## Dependence of the density of BaHfAl6Ni4 (P6/mmm) on the biaxial strain in the (0001) plane

The aim is to find the biaxial strain in the (0001) plane at which the density of BaHfAl6Ni4 (P6/mmm) reaches 6.406 g/cm³, within 0.020 g/cm³. Calculations with PBEsol in VASP 6.6.1 are used to answer this. Calculations are available only at the settings -2.4, -1.2, 0, +1.2 and +2.4 %.

The search begins at 0 %, where the result is 6.199 g/cm³. At this stage the value was too low. It is known that stretching a crystal usually lowers its density. The search therefore turned to -2.4 %, and the result was 6.408 g/cm³. That result is within the tolerance, and the search is complete after two runs. If the results are interpolated, the setting that gives exactly 6.406 g/cm³ is about -2.38 %.